At what share of S replaced by Se does the lattice parameter a of NaYS2 (R-3m) reach 3.9279 Å, within 0.0080 Å? Calculations with PBEsol in GPAW answer the question. Runs were possible at a fixed set of values, namely 0, 33.3, 50, 83.3 and 100 %.

We start at 100 %. The result is 4.0822 Å. Starting at one end of the range gave a value above the target. The search can now only go in one direction. It continues with 50 %. The result there is 4.0077 Å. That was the right direction, just too short a step. So we push on to 33.3 %. The result is 3.9826 Å. The change went the right way without arriving. So the next run moves on to 0 %. It returns 3.9319 Å. This meets the target closely enough, and the search ends.